### Locating the strain along [110] under uniaxial stress at which BiClO (P4/nmm) attains a target minimum direct gap

We determine the strain along [110] under uniaxial stress at which the minimum direct gap of BiClO (P4/nmm) reaches 3.81 eV within 0.02 eV, using HSE06@PBE calculations in GPAW 26.7.0. The calculations used structures relaxed at the PBE+D3(BJ) level. Calculations are available only at the following settings: 0, +1.5, +3 and +4.5 %.

At 0 %, the initial calculation yields 4.11 eV. An extreme setting was tried first. Its result was too high, which leaves only the settings on one side of it. Of these, +1.5 % is run next and gives 3.97 eV.

A linear fit to the two most recent results places the target near +3.2 %. At +3 %, the nearest setting available, the result is 3.82 eV. This meets the target of 3.81 eV within tolerance, and the search stops.